At which biaxial strain in the (001) plane does the density of Al4CuRu (P4/mmm) come to 4.571 g/cm³? The tolerance is 0.010 g/cm³. Runs are done with PBEsol in VASP 6.6.1. The available settings are -1, 0, +1 and +2 %. No others can be run.

The search starts at 0 %, which gives 4.608 g/cm³. Stretching a crystal usually lowers its density. The value so far is too high. So +1 % is tried next. It gives 4.538 g/cm³. Result: no available setting fits. The target of 4.571 g/cm³ falls between 0 % and +1 %. Neither result is within the tolerance. Best result: +1 %, with 4.538 g/cm³. A straight line between the two would hit the target near +0.5 %.